# Which of the crystals of space group Cm reaches the target effective electron mass

Using GLLB-SC in GPAW 26.7.0, we calculate the effective electron mass of 11 crystals of space group Cm one by one until one reaches 1.63 mₑ within 0.02 mₑ. A relaxation with r2SCAN+D3(BJ) precedes these calculations and fixes the structures.

Each candidate already has a calculated minimum direct gap, shown in the table.

```
candidate  minimum direct gap (eV)
HfSn2SeS5                      2.0
Ga6TeSe5                       1.6
W3MoTeS7                       1.9
WMoTe2S2                       1.6
WMoSe2S2                       1.7
Ga4Se3S                        2.0
BiSb3Se6                       0.5
AlB7N8                         4.4
W2TeSe2S                       1.6
Ga2TeSe                        1.8
Ga3InSe4                       1.4
```

Earlier results for crystals of space group Cm show that those with a larger minimum direct gap mostly have a larger effective electron mass. This guides the choice of candidates.

The search starts with Ga4Se3S and yields 0.19 mₑ. The result falls short of the target. We therefore pick AlB7N8, whose minimum direct gap is larger at 4.4 eV, and obtain 1.64 mₑ. This crystal meets 1.63 mₑ, and the search concludes.